## The minimum direct gap of BPO4 (I-4) as a function of biaxial strain in the (110) plane

At which biaxial strain in the (110) plane does BPO4 (I-4) have a minimum direct gap of 9.725 eV, within 0.010 eV? Calculations with HSE06@PBE in GPAW provide the answer. These calculations start from structures relaxed with r2SCAN, not with the method used for the properties themselves. It is worth keeping in mind that the runs are limited to a fixed set of settings, namely 0, +0.5, +1 and +1.5 %.

A first calculation at +1.5 % yields 9.585 eV. Since the first run, made at the end of the range, gave a value that was too low, every setting that could raise it lies on the same side. We take +1 % next and find 9.655 eV. The linear estimate from the last two runs is about +0.50 %. The nearest available setting is +0.5 %, and there the value is 9.724 eV. Since this lies within the tolerance, no further runs are needed. In total the search took three runs.